The question here is at which biaxial strain in the (0001) plane the volume per atom of Al4Ga2Sb4AsP (P3m1) reaches 26.3 Å³, within 0.1 Å³. We answer it with PET-OMAD-S calculations in UPET 0.3.1. Only a fixed set of settings is available for runs, namely -2.4, -1.6, -0.8 and 0 %.

The first run, at −1.6 %, gives 25.7 Å³. The value so far is too low. Since stretching a crystal usually gives it more volume, the next setting to try is −0.8 %, and it gives 26.0 Å³. A straight line through the last two runs reaches the target at about 0.00 %. The nearest available setting is 0 %, which gives 26.3 Å³. With that, the result is inside the tolerance and no further runs are needed.